Which biaxial strain in the (0001) plane brings Mg6Cd2Se3S5 (P3m1) to the target band gap?

The aim is to find the biaxial strain in the (0001) plane at which Mg6Cd2Se3S5 (P3m1) reaches a band gap of 1.268 eV, to within 0.006 eV. We use PBEsol calculations, run in VASP 6.6.1. We can only run the calculation at -1.5, 0, +1.5 and +3 %.

To begin with, we calculate at 0 % and get 1.336 eV.

The value is too high. With a single run we cannot yet tell the direction, so the next run is at -1.5 %, which gives 1.271 eV.

That falls within the tolerance, which finishes the search after two runs.